### Zn3P2 (P4_2/nmc): biaxial strain in the (001) plane needed for a given density

Target: a density of 4.840 g/cm³ (within 0.006 g/cm³) for Zn3P2 (P4_2/nmc). The biaxial strain in the (001) plane is varied and each setting is calculated with PBEsol in VASP 6.6.1. The answer is limited to the computed settings, which are -3, -2, -1 and 0 %.

A first calculation at 0 % yields 4.807 g/cm³. So far the value is too low. It is known that stretching a crystal usually lowers its density. Accordingly -1 % is tried next and yields 4.837 g/cm³. This value is close enough to 4.840 g/cm³, so no further runs are needed. Total: two runs.